Among 12 crystals that contain aluminium, I searched for one with a formation energy within 0.05 eV/atom of -1.04 eV/atom, calculating the candidates one at a time with PBE in VASP.

For each candidate, the mean nearest-neighbour distance is already known from earlier calculations. I collect these values in the following table.

```
candidate,structure,mean nearest-neighbour distance (Å)
Al4InN5,R3m,1.9171
AlSb2As3,P3m1,2.6034
AlGaIn6N8,Pm,2.0720
Al2NiMo,Heusler,2.6138
Al2Mo,I4_1/amd,2.6410
AlP,wurtzite,2.3814
Al3In3WO12,R3,1.9316
AlTlAsP,P3m1,2.4734
Al4NiCu2Ir,Pmmm,2.5565
Al6InSb7,R3m,2.7054
Zr4AlN3,P6_3/mmc,2.3679
ZrAlWC,P6_3mc,2.3400
```

Among crystals that contain aluminium, earlier results show that those with a larger mean nearest-neighbour distance mostly have a higher formation energy. I used this to guide the choice.

A first run for AlSb2As3 gives -0.02 eV/atom. Too high, so I looked for a smaller mean nearest-neighbour distance and took ZrAlWC (2.3400 Å). The result is -0.41 eV/atom. The result lies above the target, so the next candidate was AlGaIn6N8, with a smaller mean nearest-neighbour distance of 2.0720 Å. Its result is -0.11 eV/atom. Against the rule of thumb, AlGaIn6N8 took the result further from the target. The mean nearest-neighbour distance alone does not decide the outcome, and the search goes on. Since the result is too high, the next candidate has a smaller mean nearest-neighbour distance. I chose Al4InN5 (1.9171 Å), which gives -1.01 eV/atom. This meets the target: Al4InN5 gives -1.01 eV/atom, after four runs in all.